## Finding the pressure that gives HfSi3Ge2C2 (P3m1) a chosen lattice parameter c

This section looks for the pressure at which HfSi3Ge2C2 (P3m1) has a lattice parameter c of 13.76 Å. A deviation of 0.02 Å is allowed. The calculations use MACE-MPA-0 in MACE. We were limited to runs at 0, 4, 8, 12 and 16 GPa.

A first run is made at 0 GPa. It gives 14.10 Å.
So far the result is too high. Since pressure usually shortens the lattice parameters, the next setting should be 4 GPa. The run with 4 GPa gives 13.97 Å.
I drew a straight line through the last two results. It meets the target at about 10.5 GPa. The nearest setting is 12 GPa, which gives 13.77 Å.
The result matches 13.76 Å within the tolerance. So the search stops after three runs.